### Identification of a crystal with a specified volume per atom among crystals of space group C2/m

Among 12 crystals of space group C2/m, a crystal is sought whose volume per atom is 14.99 Å³, to within 0.40 Å³. For this purpose the volume per atom is calculated candidate by candidate with r2SCAN+rVV10 using the unnamed plane-wave code. The following table gives the mean atomic mass of the candidates, which is available before any calculation is made.

| candidate | mean atomic mass (u) |
|---|---|
| Sc6BN7 | 27.04 |
| Ir3RuSi8 | 75.20 |
| Sc4BN5 | 26.07 |
| Zn6Se5S | 68.27 |
| LaYO3 | 55.16 |
| Sc6GaN7 | 31.25 |
| Sc6InN7 | 34.47 |
| Mg4Zn3O7 | 28.95 |
| Mn2As2O7 | 33.79 |
| SbBr3 | 90.37 |
| TiPtS4 | 61.86 |
| Sc6AlN7 | 28.20 |

In earlier results for crystals of space group C2/m, the volume per atom mostly rises with the mean atomic mass, a higher mean atomic mass going with a larger volume per atom. This trend guides the selection.

The search begins with Sc6BN7, and its volume per atom is found to be 10.66 Å³.

This result is too low, so a crystal with a higher mean atomic mass is taken next: Sc6InN7, with a mean atomic mass of 34.47 u. It gives 11.49 Å³.

A straight line through the last two points meets the target at a mean atomic mass of about 65.80 u. The candidate nearest to this among those left is Zn6Se5S (68.27 u), which gives 18.12 Å³.

If the last two results are joined by a straight line, the target corresponds to a mean atomic mass of about 52.31 u. Among the remaining crystals, LaYO3, at 55.16 u, lies nearest. It yields 14.92 Å³.

The result lies within the tolerance of the target, so this is the crystal that was looked for, and the search is concluded after four runs.